This run series determines the pressure at which the mean nearest-neighbour distance of Si7PbC8 (P3m1) reaches 1.871 Å, within 0.002 Å. Each run is a PBEsol calculation in the unnamed code. The available settings are limited to 0, 5, 10 and 20 GPa.

At 0 GPa, the first run gives 1.899 Å. The current value is too high. It is known that pressure usually brings the atoms closer together. The search therefore moves to 10 GPa, which gives 1.872 Å. The target of 1.871 Å is reached within the tolerance. The search stops after two runs.